At what biaxial strain in the (100) plane does the volume per atom of Si3Ge3N8 (C2) come to 10.561 Å³, within 0.020 Å³? This is answered by calculations with PBEsol, carried out in Quantum ESPRESSO. Calculations exist at 0, +1.5, +3 and +4.5 %. Settings in between were not run.

The first setting tried is 0 %, and the result is 10.435 Å³. So far the value is too low. It is known that stretching a crystal usually gives it more volume. This points to +3 % as the next setting, and the run there gives 10.700 Å³. A straight line through the last two runs reaches the target at about +1.4 %. The nearest available setting is +1.5 %, which gives 10.568 Å³. This meets the target of 10.561 Å³ within the tolerance. The search took three runs in total.

Below, the runs described in this section are gathered in one table, kept in the order in which they were made.

```
strain (%)	volume per atom (Å³)
0	10.435
3	10.700
1.5	10.568
```